Locating a crystal with a given effective hole mass among crystals that contain silicon

The task is to find, among 11 crystals that contain silicon, one with an effective hole mass of 4.22 mₑ within 0.10 mₑ. Candidates are calculated one after another using PBEsol in CP2K. Earlier calculations give the band gap of each candidate, as listed in the table below.

```
candidate           band gap (eV)
Ti2Pt2SiGe (P-4m2)            0.9
Si2CN4 (P2_1/m)               2.0
Si2GeS6 (C222)                1.2
HfSi2C3 (P6_3mc)              0.9
Cd2SiGeAsP3 (P1)              0.9
Ba2SiGeO6 (P2_1)              3.7
Si3Ge7 (R3m)                  0.3
Si5PbN8 (Pm)                  1.8
Hf2SiSnO8 (I-4m2)             3.4
ZnSiSb2 (I-42d)               0.4
Si2GeC3 (P6_3mc)              1.9
```

In earlier results for crystals that contain silicon, crystals with a larger band gap have usually had a larger effective hole mass. The search makes use of this trend.

First, Si2GeC3 is calculated, giving an effective hole mass of 0.59 mₑ. To bring the value up, we pick a crystal with a larger band gap: Hf2SiSnO8, at 3.4 eV. This gives 3.10 mₑ. The result is below the target, so we move to a crystal with a larger band gap. We choose Ba2SiGeO6 (3.7 eV), which gives 4.16 mₑ. That is within the tolerance, so the search ends here after three runs.